# Target elastic constant C11 among crystals that contain lanthanum

The aim is to find, among 11 crystals that contain lanthanum, a crystal whose elastic constant C11 is 158.13 GPa within 6.00 GPa. Each candidate is calculated in turn with PBEsol in VASP 6.6.1. For each candidate, the volume per atom has been calculated before. These values are summarised in the table that follows.

| candidate | volume per atom (Å³) |
|---|---|
| La2ZrPbO6 (R-3) | 16.120 |
| LaAl2 (cubic Laves) | 21.820 |
| LaScO3 (P-6m2) | 18.289 |
| LaHg3 (Cu3Au type) | 25.534 |
| LaPtSb (P-6m2) | 24.660 |
| La2O3 (P-4m2) | 18.127 |
| LaS (rock salt) | 24.439 |
| La2SeO2 (P-3m1) | 20.110 |
| CsLaS2 (R-3m) | 31.518 |
| LaZrN2 (R-3m) | 14.242 |
| LaPO4 (I4_1/amd) | 13.582 |

We rely on a trend found in earlier results for crystals that contain lanthanum. A larger volume per atom there mostly comes with a lower elastic constant C11. This trend informs which candidate to try.

The first calculation, for LaHg3, gives 72.14 GPa.

Since the value is too low, LaScO3 is taken next for its smaller volume per atom of 18.289 Å³. The result is 157.06 GPa.

The result agrees with the target of 158.13 GPa within the tolerance. This crystal is the one looked for.